At what biaxial strain in the (11-20) plane does CoCuSn2 (P-3m1) reach a Fermi velocity of 5.608 ×10⁵ m/s, within 0.010 ×10⁵ m/s? To find out, I run calculations with optB86b-vdW in VASP 6.6.1. For reference, the settings that can be run are -2.4, -1.6, -0.8 and 0 %. Values in between cannot be computed directly.

Starting at 0 %, the calculation gives 5.408 ×10⁵ m/s. The starting point was the extreme setting, and the value it produced was too low. Because no setting lies further out, the remaining candidates are all on one side. Running -1.6 % gives 5.524 ×10⁵ m/s. A linear estimate from the last two points puts the target near -2.76 %. I run at -2.4 %, the closest setting, and get 5.604 ×10⁵ m/s. This lies within the tolerance of the target, so the search ends here.